Here the biaxial strain in the (110) plane is varied until the density of ZrTi3O8 (P-4m2) lies within 0.009 g/cm³ of 4.166 g/cm³. Every run uses rev-vdW-DF2 and the program CP2K. Runs are available at -3.6, -2.4, -1.2 and 0 % only, so the answer must be sought among these settings.

We begin at 0 % and obtain 4.103 g/cm³. As the current value is too low and stretching a crystal usually lowers its density, the search moves to −2.4 %. This gives 4.193 g/cm³. A linear estimate from the last two runs puts the target at roughly −1.7 %. The nearest setting we can use is −1.2 %, and there the result is 4.147 g/cm³. The neighbouring settings −2.4 % and −1.2 % give results on either side of the target of 4.166 g/cm³, and neither is within the tolerance. Of the two, −1.2 % comes closer, with 4.147 g/cm³. If the result varied linearly between them, the target would be reached at about −1.7 %.